Task: find which of 15 crystals of three elements has a band gap of 3.198 eV, within 0.200 eV. The band gap is calculated for one candidate at a time with PBE0 in VASP. The structures were relaxed beforehand with PBEsol.

Candidates and their known mean atomic mass:

| candidate | structure | mean atomic mass (u) |
|---|---|---|
| ZrGeO4 | P2_1/c | 38.0 |
| MgCdTe2 | I-42d | 98.0 |
| Si2SnO6 | C222 | 30.1 |
| Ge2SiN4 | Pm | 32.8 |
| Mg3ZnO4 | R-3m | 25.3 |
| Ca3SbN | Pm-3m | 51.2 |
| TaNbO5 | Pm | 50.6 |
| Si2GeN4 | Imma | 26.4 |
| KNbO3 | Amm2 | 36.0 |
| HfSiC2 | R3m | 57.6 |
| NbO2F | Amm2 | 36.0 |
| HgPbTe2 | P6_3mc | 165.7 |
| Ge3Sn3N8 | P-6 | 49.0 |
| RbMnH3 | cubic perovskite | 28.7 |
| LiS3I | P6_3 | 46.0 |

For crystals of three elements, the band gap is mostly smaller where the mean atomic mass is higher, according to earlier results. The next candidate is chosen on this basis.

1. Run 1: HgPbTe2, giving 1.515 eV.
2. The result lies below the target, so the search moves to a lower mean atomic mass. MgCdTe2, at 98.0 u, gives 3.038 eV.

The crystal therefore meets the target 3.198 eV, which completes the search.